The biaxial strain in the (001) plane at which ZnSe (zinc blende) attains a phonon-limited electron mobility at 300 K normal to the strained plane of 758.6 cm²/(V s), within 2.0 cm²/(V s), is sought through calculations with PBEsol in Quantum ESPRESSO. The mobility also draws on other calculations: HSE06 bands from VASP, and GGA electron–phonon couplings from Quantum ESPRESSO. Values exist only at 0, +0.75, +1.5 and +2.25 %, with no intermediate settings.

Run one, at 0 %, gives 796.7 cm²/(V s). With the first run at the end of the range already too high, the remaining candidates lie on one side. Of these, +1.5 % comes next and gives 767.1 cm²/(V s).

A straight line through the last two runs reaches the target at about +1.93 %, and the nearest available setting, +2.25 %, gives 759.2 cm²/(V s). The target of 758.6 cm²/(V s) is thus met within the tolerance.